At which pressure does the band gap of GaB3PN3 (Pmm2) reach 1.42 eV, within 0.01 eV? This is answered with rev-vdW-DF2 calculations in Quantum ESPRESSO. The accessible settings are limited to 0, 2, 4 and 8 GPa, and no intermediate values can be run.

The first run, at 8 GPa, gives 1.35 eV.

With the first run at the end of the available range and its result too low, all remaining candidates lie on one side. 4 GPa is tried next and gives 1.42 eV.

Here the result falls within the tolerance, which concludes the search.